The question taken up next concerns V2MoO8 (Cmm2): which biaxial strain in the (001) plane gives it a mean nearest-neighbour distance of 1.707 Å, to within 0.001 Å? It is settled by calculations with r2SCAN in the unnamed plane-wave code. Calculations are available at -2, -1, 0, +1 and +2 % and at no other settings.

At 0 %, the starting point, the result is 1.719 Å. It is known that stretching a crystal usually moves its atoms apart. Given a value that is too high, the search turns to −1 %, where the result is 1.712 Å.

According to a straight line through the two most recent results, the target lies at about −1.7 %. Since the nearest setting available is −2 %, the next run is made there and gives 1.707 Å. With this result inside the tolerance, the search stops here, having taken three runs.

Each of the runs discussed so far appears in the table that follows, arranged in order of execution.

```
strain (%)  mean nearest-neighbour distance (Å)
0                                         1.719
−1                                        1.712
−2                                        1.707
```